The question is which of 9 films with (001) faces that contain silicon has an ionisation energy of 5.02 eV, within 0.10 eV. We calculate the ionisation energy with PBE in GPAW, one candidate at a time. We start from the band gap of each candidate, which earlier calculations provide:

\begin{tabular}{lrrr}
\hline
candidate & crystal structure & film & band gap (eV) \\
\hline
SiGeO4(001) & P2/c & 7.0 Å & 2.7 \\
SiO2(001) & rutile & 6.7 Å & 2.2 \\
SiGe2(001) & Cmcm & 16.4 Å, H-capped & 0.3 \\
Si5S2O8(001) & – & 9 Å, S at the surface & 2.9 \\
Mg3Si3S2O7(001) & – & 7 Å, S at the surface & 1.7 \\
Al4SiO8(001) & C2/m & 7.4 Å & 2.4 \\
Mg3Si3Se2O7(001) & – & 7 Å, Se at the surface & 1.0 \\
PtSiS(001) & P2\_13 & 5.8 Å & 0.9 \\
SiSn(001) & Pmma & 12.2 Å, H-capped & 0.3 \\
\hline
\end{tabular}

A useful guide comes from earlier results for films with (001) faces that contain silicon: where the band gap is larger, the ionisation energy is mostly higher as well. The search begins with Al4SiO8(001), with an ionisation energy of 6.52 eV. The target lies lower, so we went to a crystal with a smaller band gap: Mg3Si3Se2O7(001), at 1.0 eV, which gives 4.90 eV. The target lies higher, so we went to a crystal with a larger band gap: Mg3Si3S2O7(001), at 1.7 eV, which gives 6.00 eV. The search has ended without a match. Taken together, the results so far and the rule that guided the search place the wanted crystal at band gap between 1.0 eV and 1.7 eV, but none of the untried candidates falls in that range. The nearest result came from Mg3Si3Se2O7(001), at 4.90 eV.